Finding a target effective electron mass for Nb2O5 (C2/m) by varying the biaxial strain in the (100) plane

Here we search for the biaxial strain in the (100) plane that gives Nb2O5 (C2/m) an effective electron mass of 0.635 mₑ, with a tolerance of 0.008 mₑ, by running PBEsol calculations in VASP. Runs are available at -1.5, -0.75, 0, +0.75 and +1.5 % and at no other settings.

We start at 0 % and get 0.596 mₑ.
Since the value is too low and one run gives no direction, we probe at −0.75 %. This gives 0.558 mₑ.
The straight line through our last two points crosses the target near +0.77 %. Running at +0.75 %, the closest setting, gives 0.641 mₑ.
With 0.641 mₑ at +0.75 %, the target is met, and the search is done after three runs.